The question is which of 10 crystals of space group R3m has a formation energy of -0.6000 eV/atom, within 0.0200 eV/atom. The formation energy is calculated for one candidate at a time with PET-OMat-S+D3(BJ) in UPET 0.3.1. The following table gives, for each candidate, the volume per atom taken from earlier calculations.

| candidate | volume per atom (Å³) |
|---|---|
| HgPbTe2 | 37.2 |
| CdPbTe2 | 37.6 |
| AlIn4Sb3As2 | 31.2 |
| Zn2HgS3 | 21.5 |
| Cd2AsI | 33.0 |
| ZnSiN2 | 10.5 |
| InBiSe3 | 26.6 |
| CdSnS2 | 27.4 |
| Al2TeSe | 27.4 |
| Ga2In3Sb2As3 | 28.7 |

Earlier results show a trend for crystals of space group R3m: those with a larger volume per atom mostly have a higher formation energy. Candidates are chosen with this in mind.

1. The first crystal taken up is Al2TeSe, and its formation energy is found to be -0.4351 eV/atom.
2. Since the value exceeds the target, the next candidate should have a smaller volume per atom. The calculation for Zn2HgS3, whose volume per atom is 21.5 Å³, gives -0.6136 eV/atom.

The crystal thus meets the target of -0.6000 eV/atom, and the search concludes.